You wanted to know at which biaxial strain in the (001) plane Al2Cu (antifluorite) has a mean nearest-neighbour distance of 2.496 Å, to within 0.003 Å. I ran PBEsol in VASP 6.6.1 at several settings to find out. Keep in mind that the calculations can only be done at -3, -1.5, 0, +1.5 and +3 %.

The first run, at 0 %, gave 2.481 Å. With the current value too low, and given that stretching a crystal usually moves its atoms apart, the sensible next step was +3 %. It produced 2.514 Å. From a linear estimate through the last two runs, the target should be at about +1.4 %. At +1.5 %, the nearest available setting, the result was 2.496 Å. With 2.496 Å at +1.5 %, the target of 2.496 Å is reached, in three runs altogether.